## Finding a given substitution energy among bromine-doped crystals that contain sulfur

We look for a substitution energy of -0.4 eV, within 0.1 eV, among 11 bromine-doped crystals that contain sulfur. Each candidate gets its own MACE-MPA-0+D3(BJ) calculation in MACE. For each candidate, the distance to the site's neighbours is known from earlier calculations. The table shows these values.

| candidate | crystal structure | defect | mean distance to neighbours (Å) |
|---|---|---|---|
| MoTeS | P-3m1 | Br-doped, cell of 24 atoms | 2.672 |
| Ga2In2Se3S | P3m1 | Br-doped, cell of 32 atoms | 2.641 |
| WMo3Se2S6 | P3m1 | Br-doped, cell of 36 atoms | 2.620 |
| GaIn3Se2S2 | P3m1 | Br-doped, cell of 32 atoms | 2.665 |
| HfSn2SeS5 | P3m1 | Br-doped, cell of 36 atoms | 2.861 |
| W2TeSe2S | P3m1 | Br-doped, cell of 24 atoms | 2.712 |
| SiSnS4 | P-4m2 | Br-doped, cell of 24 atoms | 2.454 |
| WMoSe3S | P3m1 | Br-doped, cell of 24 atoms | 2.629 |
| PtSn2S6 | C2/m | Br-doped, cell of 27 atoms | 2.768 |
| ZrTiS4 | P-3m1 | Br-doped, cell of 24 atoms | 2.772 |
| SiSeS | Pban | Br-doped, cell of 48 atoms | 2.423 |

Among bromine-doped crystals that contain sulfur, those with a larger distance to the site's neighbours mostly have a lower substitution energy. We use this trend to choose the next candidate.

The search begins with Br-doped WMoSe3S. The result is 0.5 eV. Since the result is too high, the next choice is Br-doped ZrTiS4, with a larger distance to the site's neighbours of 2.772 Å. The calculation gives -0.4 eV. The result matches the target within the tolerance. The search ends with this crystal after two runs.